**Protocol: setting the density of Sr2ScRuO6 (R-3) through the share of Sr replaced by Ca**

The aim of this experiment is to find the share of Sr replaced by Ca at which Sr2ScRuO6 (R-3) has a density of 4.357 g/cm³, with a tolerance of 0.050 g/cm³. The runs use SevenNet-l3i5 in SevenNet. The possible settings for a run are limited to 0, 25, 50, 75 and 100 %, so the answer has to be found among these values.

The first run, at 0 %, gives 5.293 g/cm³.

The value obtained at the extreme setting used first is too high. This leaves only the settings on one side to be examined, beginning with 50 %, for which the calculation gives 4.811 g/cm³.

A straight line through the last two runs reaches the target at about 97 %. The nearest available setting is 100 %, which gives 4.324 g/cm³.

That is within the tolerance, and no further run is needed.

To close the protocol, the runs are listed below in the same order in which they were made.

```
share replaced (%)  density (g/cm³)
0                             5.293
50                            4.811
100                           4.324
```